Finding the biaxial strain in the (001) plane that gives LaScAl2O6 (Imm2) a chosen density

For LaScAl2O6 (Imm2), the density depends on the biaxial strain in the (001) plane. The search seeks a density of 5.343 g/cm³, within 0.010 g/cm³. The calculations use VASP with r2SCAN. The possible settings are -1.6, -0.8, 0, +0.8 and +1.6 %. Values between them were not calculated.

A first calculation at −0.8 % yields 5.460 g/cm³. The result so far was too high. Since stretching a crystal usually lowers its density, the next run used 0 %. It gave 5.398 g/cm³. By a linear estimate, the target lies at about +0.71 %. The run is made at +0.8 %, the nearest possible setting. It yields 5.337 g/cm³. This is close enough to the target. The search took three runs in all.